We calculate the band gap of 11 crystals that contain aluminium one after another, with PBEsol+D3(BJ) in the unnamed code, until one lands within 0.10 eV of 4.68 eV.

The table lists the formation energy of every candidate, taken from earlier calculations.

| candidate | formation energy (eV/atom) |
|---|---|
| Al2O3 (C2/m) | -3.1028 |
| AlAuS2 (P6_3/mmc) | -0.8127 |
| AlAgS2 (I-42d) | -0.8062 |
| Mg2Al2Se5 (P-3m1) | -0.9860 |
| AlCuS2 (P6_3/mmc) | -0.7724 |
| Al2O3 (R-3) | -3.0773 |
| AlB3P2N2 (Pmm2) | -0.1920 |
| Al2O3 (R3m) | -3.0390 |
| AlGaAg2S4 (I-4) | -0.6915 |
| AlInO3 (R32) | -2.3382 |
| AlGaIn2O6 (R3) | -2.0688 |

The choice follows a trend seen in earlier results for crystals that contain aluminium. Those with a higher formation energy mostly have a smaller band gap. The first calculation treats AlGaIn2O6 and yields 2.18 eV. The value is too low. Next comes Al2O3 (C2/m), with a lower formation energy of -3.1028 eV/atom, and it gives 4.68 eV. The candidate Al2O3 (C2/m) meets the target with 4.68 eV, after two runs.